We want to know at which pressure the volume per atom of RbHf2GaO6 (P4/mmm) reaches 13.6 Å³, within 0.1 Å³. We answer this with r2SCAN calculations in VASP. Runs are available at 0, 2.5, 5, 7.5 and 10 GPa and at no other settings.

Starting at 2.5 GPa, we get a result of 14.2 Å³. The value obtained so far is too high. Since pressure lowers the volume per atom, the next run uses 7.5 GPa, which gives 13.8 Å³. The linear estimate from the last two runs is about 10.0 GPa. The nearest setting we can use is 10 GPa, and it gives 13.6 Å³. The result is close enough to the target of 13.6 Å³, and no further runs are needed.